# Which of the crystals of space group P-3m1 has the wanted formation energy

Using r2SCAN in GPAW 26.7.0, candidates among 8 crystals of space group P-3m1 are calculated one by one until one has a formation energy within 0.0500 eV/atom of −0.6416 eV/atom. Known volumes per atom of the candidates, from earlier calculations, are listed below.

```
candidate,volume per atom (Å³)
Hf2TiC3,11.784
HfTiNbN3,10.652
SrGa2H2,15.769
Fe3Co2Ni,11.521
Ti4V2CN,13.070
Zr2NbO6,10.693
CaMg2N2,13.125
Pb3Se2S,28.396
```

To choose the next candidate, use the trend seen earlier for crystals of space group P-3m1: those with a larger volume per atom mostly have a higher formation energy. Starting with Zr2NbO6, the result is −3.3037 eV/atom. Since the value is too low, the search moves to a larger volume per atom. The choice is Pb3Se2S (28.396 Å³), which gives −0.6748 eV/atom. Since this result meets the target within the tolerance, this crystal is the answer.